Finding a crystal with a chosen effective hole mass among crystals of space group P2/m that contain sulfur

Which of 11 crystals of space group P2/m that contain sulfur has an effective hole mass of 0.82 mₑ, within 0.02 mₑ? I calculate the effective hole mass candidate by candidate with GLLB-SC in GPAW. For the structures, I used those obtained earlier by relaxation with PBE+D3(BJ).

The table below lists the minimum direct gap of each candidate, taken from earlier calculations.

```
candidate,minimum direct gap (eV)
ZrHfSe2S2,1.294
Ga4TeSe2S,1.455
ZrHf2TiS8,1.016
TiPtS4,0.808
Hf3PtS8,1.821
W2Se3S,1.532
PtSnSe2S2,0.905
HfPtS4,1.426
ZrHfS4,1.827
Hf3SnS8,1.905
W2SeS3,1.716
```

Guide for the search: among crystals of space group P2/m that contain sulfur, earlier results show that a larger minimum direct gap mostly comes with a larger effective hole mass.

I start with TiPtS4. Its effective hole mass comes out as 0.49 mₑ.

Since the result falls short of the target, I choose W2Se3S, with a larger minimum direct gap of 1.532 eV. It yields 0.83 mₑ.

With this crystal the target is met, and I end the search after two runs.